Goal for ZrHfMo4O16 (C2/m): find the strain along [100] under uniaxial stress at which its band gap reaches 4.226 eV, within 0.004 eV. We calculate this with HSE06 in VASP. The crystal structures were relaxed beforehand with PBEsol. The available settings are limited to 0, +1, +2 and +3 %, and the answer must be sought among these.

Run 1 at 0 % gives 4.218 eV. Since the first run already used an extreme setting and its value was too low, the search can only move one way. +2 % is next and gives 4.275 eV.

The results at 0 % and +2 % fall on either side of the target, so we picked +1 % in between: 4.227 eV. This falls within the tolerance of the target, and the search ends after three runs. Interpolated between runs, exactly 4.226 eV would come at roughly +0.89 %.